We look for the biaxial strain in the (11-20) plane at which BaSi2 (CdI2 type) has a mean nearest-neighbour distance of 2.7204 Å, within 0.0020 Å. The runs use r2SCAN in GPAW. The available settings are -1.5, -0.75, 0, +0.75 and +1.5 %. No other settings can be run.

Starting at 0 % yields 2.7386 Å. So far the result is too high. We know that stretching a crystal usually moves its atoms apart. This points to -0.75 %, which gives 2.7201 Å. This lies within the tolerance of the target. The search took two runs. An interpolation between runs puts exactly 2.7204 Å at about -0.738 %.